This search asks which biaxial strain in the (110) plane gives AuPd3 (Cu3Au type) a density of 14.133 g/cm³, to within 0.020 g/cm³. Each step is an EAM calculation in LAMMPS. We can compute the crystal only at -2, -1, 0, +1 and +2 %.

The first run, at 0 %, gives 14.032 g/cm³.

The value so far is too low. Since stretching a crystal usually lowers its density, the next run moves to -1 %, which gives 14.136 g/cm³. That meets the target of 14.133 g/cm³ within the tolerance, so no further runs are needed.